Among 13 crystals that contain tin, one is sought whose basal-plane thermal expansion coefficient at 300 K is 4.2 ×10⁻⁶/K, within 1.0 ×10⁻⁶/K. Each candidate is calculated in turn, using PBEsol in VASP 6.6.1.

The table below lists the formation energy of each candidate. These values come from earlier calculations.

```
candidate   structure  formation energy (eV/atom)
SnC          wurtzite                        0.75
K2HgSnTe4       I-42m                       -0.55
Au2Sn          I4/mmm                       -0.12
Sn3Te2S         P-3m1                       -0.33
SnPb2Se3        P-3m1                       -0.51
Rb2HgSnTe4      I-42m                       -0.55
Mg2SnS3         P-3m1                       -1.09
KSnSb          P6_3mc                       -0.33
Si3Sn             R3m                        0.13
KSnBi          P6_3mc                       -0.27
Cs2HgSnTe4      I-42m                       -0.57
NaSnP          P6_3mc                       -0.31
SnPb2S3         P-3m1                       -0.52
```

Earlier results for crystals that contain tin show that those with a higher formation energy mostly have a smaller basal-plane thermal expansion coefficient at 300 K. This guides the choice.

KSnSb is the first candidate. Its basal-plane thermal expansion coefficient at 300 K is 8.8 ×10⁻⁶/K.

Since this is too high, Au2Sn is chosen next. Its formation energy, -0.12 eV/atom, is higher. It gives 27.0 ×10⁻⁶/K.

Against the rule of thumb, Au2Sn moved the result away from the target. So the formation energy is only a rough guide. The search goes on. A higher formation energy should lower the result, so SnC (0.75 eV/atom) is calculated next, giving 3.9 ×10⁻⁶/K.

This crystal fits. Three runs were made in all.